Which of 12 crystals of four elements has a shear modulus of 36 GPa, within 1 GPa? This is answered by calculating the shear modulus of one candidate at a time, with Stillinger-Weber in LAMMPS.

For each candidate, the mean nearest-neighbour distance is already known from previous calculations. These values are listed below.

```
candidate     structure  mean nearest-neighbour distance (Å)
Cd4TeSeS2         P-4m2                                 2.59
Zn4TeSeS2          Amm2                                 2.42
Hg6TeSe3S2         P3m1                                 2.60
Cd3TeSeS           Pmm2                                 2.60
Zn3Cd2TeSe4        Imm2                                 2.53
Zn4TeSe2S            Pm                                 2.43
ZnCd2Hg3Te6          Cm                                 2.74
Cd5HgTe4Se2        P3m1                                 2.71
ZnCd3Se3S            Pm                                 2.50
Cd4HgTe3Se2        Imm2                                 2.72
Cd6Te3SeS2           Cm                                 2.62
Cd10Te3Se5S2         Pm                                 2.62
```

Within crystals of four elements, previous results show an opposite trend between the two properties: as the mean nearest-neighbour distance increases, the shear modulus mostly decreases. The next candidate is chosen with this in mind. The search starts with ZnCd3Se3S, whose shear modulus turns out to be 33 GPa. To bring the result up, the search picks a crystal with a smaller mean nearest-neighbour distance: Zn4TeSe2S (2.43 Å). It gives 34 GPa. The last result is too low, so a crystal with a smaller mean nearest-neighbour distance is next: Zn4TeSeS2, whose mean nearest-neighbour distance is 2.42 Å. It gives 35 GPa. The search stops here, since this crystal is the one that was looked for.